Which of 10 crystals of four elements has a bulk modulus of 180.62 GPa, to within 5.00 GPa? To answer this, the bulk modulus is calculated for individual candidates in turn, using PBEsol in VASP 6.6.1. The candidates and their formation energy, as obtained in earlier calculations, are listed in the table below.

| candidate | structure | formation energy (eV/atom) |
|---|---|---|
| YScIn2N4 | Pmm2 | -0.8939 |
| BaLi2Ta2O7 | I4/mmm | -2.8813 |
| BaCaTi2O6 | P4/mmm | -3.2146 |
| Ga3InSb2P2 | Fmm2 | -0.1577 |
| AuGe2SbTe5 | P3m1 | -0.0620 |
| Li4MgZn3As4 | P-43m | -0.5481 |
| CsSnI2Cl | P4/mmm | -1.2232 |
| AgBiPI | R3m | -0.0895 |
| Si2GeSnO8 | P2/m | -2.2090 |
| Ba2CaWO6 | Fm-3m | -2.8944 |

Within crystals of four elements, earlier results show a lower bulk modulus for most of those with a higher formation energy. This serves as a guide in choosing among the candidates.

The search begins with BaLi2Ta2O7. Its bulk modulus is calculated as 116.67 GPa. With the result too low, a candidate with a lower formation energy is selected, namely BaCaTi2O6 at -3.2146 eV/atom. It yields 182.45 GPa. This crystal meets the target of 180.62 GPa within the tolerance and is the one sought.